One at a time, 14 crystals of space group Cm are calculated with PBE in VASP until one shows a volume per atom of 26.0 Å³, within 0.5 Å³. Each candidate's mean atomic mass is known beforehand and appears in the table below.

| candidate | mean atomic mass (u) |
|---|---|
| Al2Ga2InAs2P3 | 55 |
| Si5Ge7 | 54 |
| Pd3Pt5Si4Ge4 | 106 |
| Li2TaNbO6 | 38 |
| Cu2AuAsSeS3 | 72 |
| Si5Sn3 | 62 |
| Mg3Zn5O8 | 33 |
| Si3Ge5Pb2 | 86 |
| Mg10Al3Sn | 32 |
| AlGaIn3N5 | 51 |
| Zr2HfTiN4 | 58 |
| Zn4TeSe3 | 78 |
| ZrTa2HgO8 | 65 |
| In6Sb5As | 114 |

The choice is guided by earlier results for crystals of space group Cm: in these, a higher mean atomic mass mostly comes with a larger volume per atom.

First comes Zr2HfTiN4, with a volume per atom of 11.4 Å³. Too low a result calls for a higher mean atomic mass, and In6Sb5As, with 114 u, gives 35.3 Å³. A straight line through the last two results puts the target at a mean atomic mass of about 92 u. Of those left, Si3Ge5Pb2 comes nearest (86 u), and it gives 25.9 Å³. The crystal thus meets the target within the tolerance, and the search ended.